Using PET-OMat-S+D3(BJ) in UPET, I calculate the formation energy of 12 crystals of space group R3m one by one until one comes to -0.2318 eV/atom, within 0.0200 eV/atom.

Before starting, I list the mean nearest-neighbour distance of the candidates, which earlier calculations have already provided.

| candidate | mean nearest-neighbour distance (Å) |
|---|---|
| GaInBiAs | 2.58 |
| Rb4CdAsP | 3.03 |
| CdPbTe2 | 2.89 |
| Ga4Se3S | 2.44 |
| Ga2TeSe | 2.52 |
| BiSb7Te12 | 3.02 |
| InSb3Te3Se3 | 2.91 |
| InBiTe3 | 3.02 |
| Al2Ga2InP5 | 2.37 |
| YScN2 | 2.14 |
| Al5As2P3 | 2.38 |
| InBiSe3 | 2.80 |

Among crystals of space group R3m, earlier results show that a larger mean nearest-neighbour distance mostly comes with a higher formation energy. So I use the mean nearest-neighbour distance to decide which candidate to try.

My first calculation is for Ga4Se3S, which gives -0.5911 eV/atom. This is too low, so I take a crystal with a larger mean nearest-neighbour distance next: InBiSe3, whose mean nearest-neighbour distance is 2.80 Å. It gives -0.4532 eV/atom. Since the value is too low, I move to InSb3Te3Se3, whose mean nearest-neighbour distance is larger at 2.91 Å. The result is -0.2286 eV/atom. This is the crystal I was after, which ends the search.